The question for this part of the work was at what biaxial strain in the (10-10) plane the mean nearest-neighbour distance of Ta3V3GaGe (R3) comes to 2.5236 Å, within 0.0008 Å. We answered it with PBEsol calculations in VASP 6.6.1. Only the settings -1.5, -0.75, 0, +0.75 and +1.5 % were available for runs, and no values between them have been computed.

At +1.5 %, the first calculation returned 2.5298 Å. The value obtained so far was too high, and since stretching a crystal usually moves its atoms apart, the search moved to +0.75 %, which gave 2.5290 Å. The value moved toward the target but did not reach it, so we pushed on to 0 % and obtained 2.5286 Å. That step was in the right direction but fell short, and going on to -1.5 % gave 2.5130 Å. A straight line through the last two runs reaches the target at about -0.48 %. The nearest available setting is -0.75 %, and the run there gave 2.5234 Å. Since this is within the tolerance, the search was complete.